Using PET-OMat-S in UPET, I calculate the maximum zone-centre phonon frequency without LO shift of one candidate at a time until one of 10 crystals of space group P-6m2 that contain carbon reaches 419 cm⁻¹, within 5 cm⁻¹.

From earlier calculations I already know the bulk modulus of each candidate:

```
candidate  bulk modulus (GPa)
Cr4AlPbC2               123.3
La4TiAs4C                48.7
Hf4AlInC2               132.1
TaNb2C3                 268.6
Ti4ZnGaC2               121.5
Ti4AlInC2               130.2
Zr4AlInC2               113.2
Ti4ZnSiC2               135.5
TiTa8AlC6               226.1
HfTiAl3C4               188.2
```

Earlier results for crystals of space group P-6m2 that contain carbon show that those with a higher bulk modulus mostly have a higher maximum zone-centre phonon frequency without LO shift. I use this to guide my choice. I begin the search with Ti4ZnGaC2 and obtain a maximum zone-centre phonon frequency without LO shift of 640 cm⁻¹. Too high, so the next candidate should have a lower bulk modulus. I pick La4TiAs4C, with 48.7 GPa, which gives 416 cm⁻¹. That matches the target of 419 cm⁻¹, and I stop after two runs.